This section asks which biaxial strain in its plane gives MoSe2 (single layer) a film height of 3.38 Å, within 0.01 Å. Each run is a PBE calculation in ABINIT 10.8.3. We can run calculations at -3, -1.5, 0, +1.5 and +3 %, and at no other settings.

At 0 %, the starting point, the result is 3.34 Å. That falls short of the target, but with one point we cannot say which way to move. A run at −1.5 % gives 3.37 Å. That does it. The run at −1.5 % gives 3.37 Å, which meets the target after two runs.